The question addressed here is which of 9 films with (11-20) faces has an ionisation energy of 3.47 eV, within 0.07 eV. The ionisation energy is calculated with PBE in CP2K for one candidate at a time. Structural relaxation had been performed earlier with r2SCAN, and the resulting crystal structures were used as they were. The table below gives the band gap of the candidates, taken from earlier calculations.

| candidate | crystal structure | film | band gap (eV) |
|---|---|---|---|
| GaInSb2(11-20) | R3m | 9.1 Å | 0.676 |
| Na2PdC2(11-20) | P-3m1 | 8.9 Å | 0.631 |
| KSrCO3F(11-20) | P-6m2 | 10.5 Å | 3.622 |
| CsLiS(11-20) | P6_3/mmc | 8.5 Å | 2.071 |
| Al3SbAs2(11-20) | P3m1 | 10.3 Å | 0.662 |
| In2AsP(11-20) | R3m | 4.2 Å | 1.743 |
| GaIn2Sb2As(11-20) | P3m1 | 8.8 Å | 0.761 |
| AlGa2InSb4(11-20) | R3m | 4.4 Å | 1.161 |
| BaAgBi(11-20) | P6_3/mmc | 9.8 Å | 0.397 |

For films with (11-20) faces, earlier results indicate that a larger band gap mostly comes with a higher ionisation energy. This relation is used to direct the search. For the first candidate, KSrCO3F(11-20), the result is 5.37 eV. Since this is too high, a crystal with a smaller band gap is taken next: GaIn2Sb2As(11-20), with a band gap of 0.761 eV, which gives 4.63 eV. The result is too high, so a candidate with a smaller band gap is needed, and BaAgBi(11-20), at 0.397 eV, gives 3.48 eV. The search therefore ends with this crystal, which matches the target of 3.47 eV after three runs.